At which strain along [110] under uniaxial stress does the mean nearest-neighbour distance of Sr3SnO (Pm-3m) reach 2.7840 Å, within 0.0030 Å? I answered this with PBE calculations in VASP 6.6.1. The only settings available for runs are -3, -2, -1 and 0 %.

The first run, at 0 %, gives 2.8042 Å.

The result so far is too high. Since stretching a crystal usually moves its atoms apart, I moved to −2 %, which gives 2.7786 Å.

Since −2 % and 0 % bracket the target, the next run is at −1 %, between them, giving 2.7913 Å.

I stopped here without a setting that works. The neighbours −2 % and −1 % give results on either side of 2.7840 Å, and neither falls within the tolerance. −2 % comes closest with 2.7786 Å. Interpolating linearly between them gives about −1.6 %.